We ask at which strain along [100] under uniaxial stress the band gap of Lu2TaNbO8 (P2) reaches 3.79 eV, within 0.01 eV, and answer this with calculations using PBE in VASP. Only the settings -2.25, -1.5, -0.75 and 0 % enter the calculations, so the answer must come from among them.

Starting at 0 %, we find 3.59 eV.
With the first run at the edge of the range and its value too low, every remaining candidate lies on one side. The search turns to -1.5 % and obtains 3.62 eV.
The direction is right, but the step falls short. At -2.25 %, further along, we obtain 3.78 eV.
With this result inside the tolerance, the search concludes.